Which of 12 crystals of three elements has an effective hole mass of 0.817 mₑ, within 0.020 mₑ? To answer this, the effective hole mass is computed for each candidate in turn, with TASK in GPAW. These calculations used structures relaxed in advance with PBEsol. The band gap of each candidate, known from earlier calculations, is listed in the following table.

```
candidate  structure  band gap (eV)
HfGe5N8          I-4          2.507
ScGa2N3        I-4m2          3.062
In4TeS3           Pm          1.067
In2TeS        Pmn2_1          1.325
Al5GaN6         P3m1          4.948
AlInP2          P3m1          2.384
Ca2AsI          R-3m          2.476
Si4GeSn        I-4m2          0.667
NaMgAs        P4/nmm          3.035
MgZn2Te3        P3m1          2.781
Al2GaAs3       I-4m2          2.365
KInS2           R-3m          3.331
```

For crystals of three elements, a larger band gap has in earlier results usually been accompanied by a larger effective hole mass. The next candidate was selected accordingly.

For the first candidate, In2TeS, the effective hole mass comes out as 0.573 mₑ. The result lies below the target, so Al2GaAs3, whose band gap is larger at 2.365 eV, is calculated next. It yields 0.252 mₑ. The result for Al2GaAs3 moved away from the target, contrary to the rule of thumb, so the band gap does not alone determine the outcome. The search continues. Since the result is too low, Al5GaN6 is chosen next for its larger band gap of 4.948 eV. Its calculated value is 0.823 mₑ. Al5GaN6 meets the target with 0.823 mₑ, after three runs.